Problem: find the biaxial strain in the (0001) plane for which the volume per atom of CoNi2Cu2 (R3m) is 11.28 Å³, within 0.01 Å³. Method: calculations with PBE, carried out in VASP. We are restricted to runs at -0.5, 0, +0.5 and +1 %.

At +0.5 %, the first calculation gives 11.36 Å³. It is known that stretching a crystal usually gives it more volume. Since the value so far is too high, this points the search toward 0 %, and that setting gives 11.28 Å³. No more runs are needed, since this result is within the tolerance of the target.